# Selecting by minimum direct gap among crystals of space group R3m

Among 14 crystals of space group R3m, I wanted to find one with a minimum direct gap of 2.636 eV, allowing 0.080 eV. Rather than calculating all of them, I computed the minimum direct gap with GLLB-SC in GPAW 26.7.0 for one candidate after another. The atomic positions and cell shapes are those obtained by an earlier relaxation with PBEsol.

The candidates and their known mean atomic masses are as follows.

```
candidate   mean atomic mass (u)
ZnCdSeS                    72.21
HfSiC2                     57.65
ZnPbSe2                   107.63
MgCdSe2                    73.66
Mg3CdSe3S                  56.79
Ti2Pt2SiGe                 97.77
ZnCdTe2                   108.25
BeHgS2                     68.43
TiSiC2                     24.99
ZrSiC2                     35.83
MgCdTe2                    97.98
KCNO                       20.28
HfSiGe4N8                  43.51
CuAgBr2                    82.81
```

My choice is guided by earlier results for crystals of space group R3m, in which those with a higher mean atomic mass mostly show a smaller minimum direct gap. The first candidate is ZnCdTe2, with a minimum direct gap of 1.429 eV. This is too low, so I turned to a crystal with a lower mean atomic mass: CuAgBr2, whose mean atomic mass is 82.81 u. It gives 2.028 eV. The straight line through the previous two points meets the target at a mean atomic mass near 56.99 u. I chose Mg3CdSe3S, at 56.79 u, as the nearest remaining candidate and found 3.944 eV. A straight line through the last two results puts the target at a mean atomic mass of about 74.55 u. Of the remaining candidates, MgCdSe2 comes nearest, at 73.66 u, and it gives 2.658 eV. That matches the target of 2.636 eV, and the search among the crystals is complete.